## A target Debye temperature among crystals of space group I4mm

The candidates are 11 crystals of space group I4mm. The goal is a Debye temperature of 493.86 K, within 9.00 K. Each candidate is calculated separately with PET-OMAD-S in UPET 0.3.1. For each candidate, the volume per atom is already known from earlier calculations. The table shows these values.

```
candidate      volume per atom (Å³)
Zr2NbCN2                       11.6
Sr4H4Br3Cl                     20.3
Zr3Hf3WN7                      11.3
Ti2NbCN2                        9.9
Hf2NbCN2                       11.4
VSiGe                          13.4
TiTaWC3                        10.4
Zr2Hf2Si4Se3S                  17.4
HfTiNbC3                       11.1
TiAlCu                         14.1
GaMoAs                         14.9
```

Among crystals of space group I4mm, a larger volume per atom mostly goes with a lower Debye temperature. The search uses this to choose the next candidate.

The search starts with Ti2NbCN2. The result is 781.21 K. The value exceeds the target. A crystal with a larger volume per atom is chosen next: Zr2Hf2Si4Se3S, at 17.4 Å³. It gives 410.18 K. The last two results define a straight line in volume per atom. This line meets the target near 15.7 Å³. GaMoAs is nearest to that, at 14.9 Å³, and gives 496.89 K. Its result matches the target of 493.86 K within the tolerance. This crystal is the one sought.